Which of 14 films with (110) faces has an electron affinity of 4.9 eV, within 0.2 eV? We calculate the electron affinity with r2SCAN in VASP, one candidate at a time. The geometries rest on PBE, with which we relax each crystal before the calculations reported here. For each candidate, the band gap is already known from previous calculations. The table collects these values.

| candidate | crystal structure | film | band gap (eV) |
|---|---|---|---|
| SiGeO4(110) | C222_1 | 15.2 Å | 4.783 |
| Sn(110) | diamond | 14.1 Å, H-capped | 0.175 |
| RbNaTiF6(110) | F-43m | 12.0 Å | 4.827 |
| CdTe(110) | zinc blende | 11.7 Å | 1.672 |
| MgHfN2(110) | I-42d | 8.6 Å | 1.637 |
| PtSnSe4(110) | Imma | 8.2 Å | 0.451 |
| GaInN2(110) | I-42d | 6.8 Å | 1.040 |
| CaO(110) | rock salt | 10.2 Å | 2.703 |
| Al2O3(110) | C2/m | 5.7 Å | 4.614 |
| CaHF(110) | half-Heusler | 11.6 Å | 4.567 |
| KI(110) | CsCl type | 12.3 Å | 3.756 |
| V2Mn2O7(110) | C2/m | 15.3 Å | 0.777 |
| K2SiHF5(110) | – | 12 Å, H at the surface | 5.649 |
| BaCl2(110) | fluorite | 15.5 Å | 5.533 |

The choice of the next candidate follows a trend seen in earlier results for films with (110) faces: a larger band gap mostly comes with a smaller electron affinity.

1. For CdTe(110), our first candidate, the calculation yields 3.9 eV.
2. The value lies below the target. We therefore choose PtSnSe4(110), with a smaller band gap of 0.451 eV, and obtain 5.3 eV.
3. The last two results, joined by a straight line, point to a band gap of about 0.800 eV. Of the candidates left, V2Mn2O7(110) (0.777 eV) comes closest, and its calculation returns 5.0 eV.

With this crystal the search reaches its goal. It takes three runs in all.